The target is a transverse strain of -0.36 % for Mg4Si2GeSnN8 (P1), with an accepted deviation of 0.06 %. The required strain along [001] under uniaxial stress is found from a series of MACE-MPA-0 calculations in MACE 0.3.16. Runs are restricted to the settings -2, -1, +1 and +2 %.

A first calculation at -1 % yields 0.31 %. So far the result is too high. It is known that a crystal that is stretched in one direction usually shrinks across it. The search is therefore moved to +1 %, and -0.34 % is obtained. The search therefore ends, the target of -0.36 % having been reached within the tolerance after two runs.